Search for a target mean nearest-neighbour distance among crystals of space group I4/mmm

This section identifies which of 12 crystals of space group I4/mmm has a mean nearest-neighbour distance of 2.7147 Å, within 0.0300 Å. The mean nearest-neighbour distance is calculated for one candidate at a time with SCAN in GPAW. For each candidate, the mean atomic mass is available in advance:

```
candidate	mean atomic mass (u)
Al4CuMo	44.6
Sn	118.7
MoSi2	50.7
Al2CoRu	53.5
CaC2	21.4
AgTe2Se	110.5
Al4CuW	59.2
SrLi2Ga2	48.2
MgSn2SeS2	67.5
TaAl3	65.5
Ga	69.7
In	114.8
```

For crystals of space group I4/mmm, previous results show a larger mean nearest-neighbour distance in most cases where the mean atomic mass is higher. This relation directs the search.

For the first candidate, AgTe2Se, the calculation gives 2.8817 Å. Since the result is too high, Ga is chosen next for its lower mean atomic mass (69.7 u). Its calculation yields 2.8941 Å. Contrary to the guide, the result for Ga lies further from the target. The mean atomic mass alone does not decide the outcome, so the search proceeds. As the result exceeds the target, the next candidate has a lower mean atomic mass. This is Al4CuW, at 59.2 u, which gives 2.5731 Å. A linear estimate from the last two results puts the target near a mean atomic mass of 63.8 u. The nearest remaining candidate is TaAl3, at 65.5 u, which yields 2.7043 Å. This crystal thus meets the target of 2.7147 Å within the tolerance and ends the search after four runs.